We determine the strain along [110] under uniaxial stress for which the maximum zone-centre phonon frequency without LO shift of MgZn3O4 (P-4m2) equals 553 cm⁻¹ within 1 cm⁻¹, and we do so by running MACE-MPA-0 calculations in MACE 0.3.16. Our runs are limited to the settings 0, +1.5, +3 and +4.5 %.

At 0 %, our first run yields 568 cm⁻¹.

I start at one end of the range, and the result is too high. This leaves settings on one side only. With +1.5 %, the value becomes 563 cm⁻¹.

We fit a straight line to the last two runs and find the target at roughly +4.5 %. Running at +4.5 %, the nearest available setting, gives 552 cm⁻¹.

Since the value is within the tolerance, the search ends.